The question here is at which share of In replaced by Ga the density of AlIn2Sb2As (F222) reaches 6.46 g/cm³, within 0.02 g/cm³, and we answer it with r2SCAN calculations in VASP. The settings open to us are 0, 25, 50, 75 and 100 %, and no runs are possible in between.

At 75 %, the first calculation yields 6.21 g/cm³. Because the result is too low and the trend is not yet known, a second calculation follows at 100 %, with 6.12 g/cm³.

Drawing a straight line through the last two results puts the target near 6 %, so we run at 0 %, the closest setting available, and get 6.46 g/cm³. With that, the result sits within the tolerance of the target, and the search closes after three runs.